# A target Young's modulus among crystals of space group Cm that contain carbon

Question: which of 14 crystals of space group Cm that contain carbon has a Young's modulus of 112 GPa, within 10 GPa? We calculate the Young's modulus with PET-OMAD-S in UPET, one candidate at a time.

The table lists the formation energy of every candidate, taken from earlier calculations.

| candidate | formation energy (eV/atom) |
|---|---|
| Zr2Hf3C2N3 | -1.635 |
| ZrSi2Ge2C | 0.106 |
| Si5SnC2 | 0.277 |
| Ti2Ta4WC7 | -0.693 |
| Ge3C | 0.484 |
| Si2C | 0.184 |
| Si9C | 0.092 |
| GeSnPb3C3 | 1.142 |
| Si4SnC5 | -0.009 |
| Ta3W3C5 | -0.319 |
| Nb4C4N | -0.314 |
| Ta4Nb2AsPC4 | -0.218 |
| HfSi5Ge5C | 0.056 |
| SiSnC | 0.504 |

For crystals of space group Cm that contain carbon, earlier results point one way: a higher formation energy mostly comes with a lower Young's modulus. The choice of candidate follows this.

1. The first run, for Ta3W3C5, gives 442 GPa.
2. The result is above the target, so we move to a higher formation energy. GeSnPb3C3 has 1.142 eV/atom and gives 106 GPa.

This is the crystal that was sought, with a value matching 112 GPa.